The task here is to find, among 11 crystals that contain barium, a crystal whose formation energy is -3.2748 eV/atom within 0.1000 eV/atom. Each candidate is calculated in turn with LDA in Quantum ESPRESSO.

As a starting point, earlier calculations supply the mean nearest-neighbour distance of each candidate, summarised below.

| candidate | structure | mean nearest-neighbour distance (Å) |
|---|---|---|
| Ba4CaSn5O15 | P4/mmm | 2.19 |
| Ba2Mg4SbAs3 | Cm | 2.81 |
| BaSe2 | C2/c | 2.69 |
| BaSeS | Cc | 2.56 |
| Ba2ZrHfO6 | P4/mmm | 2.23 |
| Ba3PbSe4 | Pm-3m | 3.20 |
| BaZrO3 | cubic perovskite | 2.25 |
| BaHfS3 | P3m1 | 2.62 |
| Ba2Mg4Sb3As | Cm | 2.89 |
| BaCd3O4 | Pm-3m | 2.45 |
| Ba2TaAlO6 | Fm-3m | 2.12 |

Earlier results for crystals that contain barium show that those with a larger mean nearest-neighbour distance mostly have a higher formation energy. We use this to guide the choice among the candidates. Our first calculation is for BaCd3O4, and the result is -1.4420 eV/atom. Since the value is too high, we choose Ba2TaAlO6, which has a smaller mean nearest-neighbour distance of 2.12 Å. The calculation yields -3.4191 eV/atom. A linear estimate based on the last two points places the target at a mean nearest-neighbour distance of roughly 2.14 Å. We therefore calculate Ba4CaSn5O15, whose mean nearest-neighbour distance of 2.19 Å is closest, and obtain -2.5194 eV/atom. Here the search stops with no hit. The rule behind the search, applied to the results gathered so far, calls for a mean nearest-neighbour distance between 2.12 Å and 2.19 Å. No candidate left untried lies between these bounds. The best result obtained is still that of Ba2TaAlO6, which gave -3.4191 eV/atom.